Among 11 crystals of space group I-4m2, which one has an effective hole mass of 0.96 mₑ, within 0.03 mₑ? We calculate the effective hole mass one candidate at a time with PBE in GPAW 26.7.0.

The earlier calculations give us the band gap of every candidate, as the table shows:

```
candidate,band gap (eV)
Y2ScInN4,0.86
NaAlH4,2.21
Al2GaAs3,1.10
Si4GeSn,0.30
Al2GaSb2As,0.37
TiSi2C3,0.86
AlB2AsP2,0.65
Be2HgTe2Se,0.73
Al2InAsP2,1.58
Al2InSb3,0.61
CaMgHN,1.38
```

What guides the choice is a trend in earlier results for crystals of space group I-4m2: where the band gap is larger, the effective hole mass is mostly larger too. Beginning with Al2GaSb2As, we get an effective hole mass of 0.10 mₑ. The value is too low. The next choice is therefore Al2InAsP2, which has a larger band gap of 1.58 eV, and its result is 0.24 mₑ. Since that is too low, NaAlH4, with a larger band gap of 2.21 eV, is next. Result: 0.97 mₑ. With that result, close to 0.96 mₑ, this crystal is the one the search was looking for.